Using rev-vdW-DF2 in VASP 6.6.1, we calculate the effective electron mass of 11 crystals of space group Pm in sequence until one reaches 0.358 mₑ within 0.040 mₑ. The candidates and their minimum direct gap, as obtained in earlier calculations, are:

```
candidate     minimum direct gap (eV)
WMo3O12                          2.24
Ag2C2SN2O                        2.34
ZrHfSn2S8                        1.18
MoSiAs2O8                        1.65
Ge5Sn3Se5S3                      0.74
Pb8Te3Se4S                       0.33
SiAs2TeO8                        1.99
Pb4Bi4Te5Se5                     0.51
Ge3SnO4                          1.67
Cu2C2SN2O                        2.17
Au2C2SN2O                        1.83
```

Earlier results for crystals of space group Pm show that a larger minimum direct gap mostly goes with a larger effective electron mass, which guides the choice of candidates.

First, ZrHfSn2S8 is calculated, yielding 0.748 mₑ. Since the value lies above the target, we choose Pb4Bi4Te5Se5, a crystal with a smaller minimum direct gap (0.51 eV). It returns 0.148 mₑ. A straight line through the last two results puts the target at a minimum direct gap of about 0.74 eV. Of the remaining candidates, Ge5Sn3Se5S3 comes nearest (0.74 eV) and gives 0.332 mₑ. This is the crystal sought, and the search ends after three runs.